Matching a target minimum direct gap of KTaO3 (cubic perovskite) through adjustment of the shear strain ε_xy

This section seeks the shear strain ε_xy for which KTaO3 (cubic perovskite) attains a minimum direct gap of 2.58 eV, allowing a deviation of 0.01 eV. The minimum direct gap is calculated with LDA using the unnamed plane-wave code. Runs were possible at 0, +0.33, +0.67, +1, +1.33, +1.67 and +2 % only, and the discussion below is confined to these settings.

A first run is made at 0 %, yielding 2.73 eV. With the initial run placed at the end of the range and its result lying above the target, every remaining candidate setting lies on a single side. Of these, +0.33 % is taken next, and it gives 2.70 eV. From the last two runs, a linear estimate gives about +1.65 %. Of the available settings, +1.67 % lies closest, and it yields 2.59 eV. The deviation from the target is within the tolerance. The search is accordingly complete after three runs.